# Determination of the biaxial strain in the (001) plane that yields a target mean nearest-neighbour distance in Zn4HgTeSe4 (Imm2)

At which biaxial strain in the (001) plane does the mean nearest-neighbour distance of Zn4HgTeSe4 (Imm2) come to 2.5135 Å, within 0.0020 Å? This is determined from Stillinger-Weber calculations carried out in LAMMPS. The available runs are restricted to -2.4, -1.2, 0, +1.2 and +2.4 %, and no intermediate settings can be computed.

The search begins at −2.4 %, where the value is 2.4864 Å. The current value is too low. It is known that stretching a crystal usually moves its atoms apart. The search therefore moves to −1.2 %, which yields 2.4951 Å.

Linear estimation from the last two results places the target near +1.3 %. The closest setting available is +1.2 %, where the value is 2.5144 Å. Since this is within the tolerance, the search terminates here, having required three runs.

A complete record of the runs described above, in the order in which they were made, is given in the following table.

| strain (%) | mean nearest-neighbour distance (Å) |
|---|---|
| −2.4 | 2.4864 |
| −1.2 | 2.4951 |
| 1.2 | 2.5144 |